Screening crystals of space group C2 that contain oxygen by Debye temperature

Goal of this workflow: among 11 crystals of space group C2 that contain oxygen, find one whose Debye temperature is within 10.00 K of 447.74 K. The candidates are calculated one at a time in LAMMPS 22 Jul 2025 at the rigid-ion Morse level. From earlier calculations, the mean nearest-neighbour distance of every candidate is already known:

```
candidate      mean nearest-neighbour distance (Å)
Mg3ZnSi4O12                                  1.678
Si2GeO6                                      1.610
Si3SnO8                                      1.621
MgZn3Si4O12                                  1.675
ZrSi2GeO8                                    1.644
TiGe4SnO12                                   1.737
Si2SnO6                                      1.626
MgZn3Ge4O12                                  1.764
Zr6TiGeO16                                   1.965
SiSn3O8                                      1.883
Ca2SiGeSn2O10                                1.818
```

Among crystals of space group C2 that contain oxygen, a larger mean nearest-neighbour distance has mostly gone with a higher Debye temperature in earlier results, and the search uses this to choose candidates. The first candidate is Zr6TiGeO16, and its Debye temperature comes out at 656.57 K. We need to come down, so we try MgZn3Ge4O12, whose mean nearest-neighbour distance of 1.764 Å is smaller. The calculation gives 348.38 K. Drawing a straight line through the two latest results, we expect the target near a mean nearest-neighbour distance of 1.829 Å. The closest remaining candidate is Ca2SiGeSn2O10 (1.818 Å), which gives 444.88 K. That matches 447.74 K within the tolerance, so this crystal is the one, found after three runs.